### Determination of the strain along [001] under uniaxial stress at which SiO2 (rutile) attains a given band gap

The question to be answered is at which strain along [001] under uniaxial stress the band gap of SiO2 (rutile) reaches 7.94 eV, within 0.02 eV. It is answered by calculations with G0W0@LDA in ABINIT. All structures used here had been relaxed beforehand, with PBEsol. Only a limited set of settings is available for the calculations, namely 0, +0.75, +1.5 and +2.25 %.

A first run is made at +2.25 %, and a value of 7.71 eV is obtained. The value from the first run, made at a limiting setting, is too low. The search is thus confined to one side, and +1.5 % is tried next, giving 7.83 eV. If the last two points are joined by a straight line, the target is met at roughly +0.81 %. At +0.75 %, the nearest setting that can be used, the result is 7.95 eV. This value is accepted, as it lies within the tolerance of the target.